At which pressure does LiCuCl2 (R-3m) reach a lattice parameter c of 16.6968 Å, within 0.0500 Å? This is determined by calculations with r2SCAN in GPAW 26.7.0. Calculations are available only at 0, 3, 6, 9 and 12 GPa.

Starting value: 17.5247 Å at 0 GPa. Value so far: too high. Physically, pressure usually shortens the lattice parameters. The search therefore moves to 3 GPa, with the result 17.1981 Å. From the last two points, a straight line predicts the target at about 7.6 GPa. Running at 9 GPa, the nearest available value, gives 16.7294 Å. The result matches 16.6968 Å within the tolerance. The search ends after three runs.

Table of runs, in the order performed:

```
pressure (GPa)    c (Å)
0               17.5247
3               17.1981
9               16.7294
```